Using PET-OMAD-S in UPET 0.3.1, I calculate the mean nearest-neighbour distance of one candidate at a time until one of 9 crystals that contain silicon reaches 1.9539 Å, within 0.0200 Å. The table below gives the mean atomic mass of each candidate, which is known in advance.

| candidate | structure | mean atomic mass (u) |
|---|---|---|
| SiSnC2 | P3m1 | 42.7 |
| Si6GeSn2PbC6 | Pm | 47.4 |
| CoRuSi2 | P4/mmm | 54.0 |
| TaSi2C3 | I-4m2 | 45.5 |
| LuPtSi | Pnma | 132.7 |
| Si3Ge | Fmm2 | 39.2 |
| Si3C | Pm | 24.1 |
| Si5Sn3 | P3m1 | 62.1 |
| NiPtSiGe | P2_1/m | 88.6 |

I choose the next candidate using a trend from earlier results: in crystals that contain silicon, a higher mean atomic mass mostly comes with a larger mean nearest-neighbour distance.

For SiSnC2, the first crystal I calculate, the result is 1.9751 Å. The result lies above the target. Next I take Si3Ge, with a lower mean atomic mass of 39.2 u, and obtain 2.3593 Å. The rule of thumb fails for Si3Ge: its result lies further from the target. So the mean atomic mass is only part of the picture, and I keep searching. To bring the value down, I go to a crystal with a lower mean atomic mass: Si3C (24.1 u). It gives 1.9573 Å. With this crystal I have found the one with 1.9539 Å, after three runs in all.